The shear strain between [110] and [001] required for the band gap of SrTiO3 (cubic perovskite) to reach 1.79 eV, within a tolerance of 0.01 eV, is located by a series of PBEsol runs in VASP. Runs could be performed at 0, +1.12, +2.25 and +3.38 % only.

The first run, at +3.38 %, gives 1.72 eV. The value from the first run at an extreme setting was found to be too low, which left settings on one side only. +1.12 % was taken next and gave 1.79 eV. The result falls within the tolerance, and the search was terminated at this point.